Which thickness of a film with (10-10) faces gives LiI (wurtzite) a minimum direct gap of 4.39 eV? We accept any result within 0.01 eV. To find out, we run PBE+D2 calculations in ABINIT. The crystal structures were relaxed before these calculations. This was done with another method, PBE. Keep in mind that only a few settings are available. They are 4, 7.9, 11.9 and 15.8 Å.

At 15.8 Å, the first calculation yields 4.36 eV. A result that is too low at the outermost setting leaves only one direction open. The subsequent run therefore used 7.9 Å, for which the value was 4.47 eV. Runs at 7.9 Å and 15.8 Å enclose the target. The next setting, 11.9 Å, sits between them. It yields 4.39 eV. This result is within the tolerance. No more runs are needed.

Here are all the runs from this text, one per row, in the order they were made.

| thickness (Å) | minimum direct gap (eV) |
|---|---|
| 15.8 | 4.36 |
| 7.9 | 4.47 |
| 11.9 | 4.39 |